For TiRu (CsCl type), the thickness of a film with (110) faces is sought at which the work function equals 4.528 eV, within 0.008 eV. Calculations with PBEsol, carried out in VASP 6.6.1, provide the answer. It should be understood that results can be obtained solely at 6.5, 8.6, 10.8 and 12.9 Å.

At 10.8 Å, the starting point, the result is 4.582 eV.

As the result is too high and its dependence on the setting is not yet known, a second run is carried out at 12.9 Å. The value obtained is 4.527 eV. This value lies within the tolerance, so no further runs are needed.